Screening crystals that contain aluminium by effective electron mass

Among 13 crystals that contain aluminium, we look for one with an effective electron mass of 0.23 mₑ, to within 0.04 mₑ. Candidates are calculated one after another with SCAN in VASP 6.6.1. The band gap of every candidate is already known from earlier calculations. The table lists these values.

```
candidate    structure  band gap (eV)
Al2BAsP2         I-4m2          1.016
AlGaO3          I4/mcm          1.029
YAlN2           P4/mmm          0.845
Al3GaSb4         P-4m2          0.975
MgZrAl2O6       P4/mmm          2.341
Al4InP5            R3m          1.403
LuYAl2O6         P-3m1          4.206
BaTiAl2O6       P4/mmm          0.565
Al2CuAgTe4       I-42m          0.902
SrZrAl2O6        I-42m          3.245
Al2Ga2SbAs3       Cmm2          0.641
YAlAsP             R3m          1.718
LaAl2InO6          R32          2.442
```

The choice of candidate rests on a trend from earlier results for crystals that contain aluminium. Those with a larger band gap mostly show a larger effective electron mass.

The calculation for YAlN2, the first candidate, gives 0.12 mₑ.

The result is too low. With a larger band gap of 1.029 eV, AlGaO3 is next and gives 0.21 mₑ.

This is the crystal sought. It was found after two runs.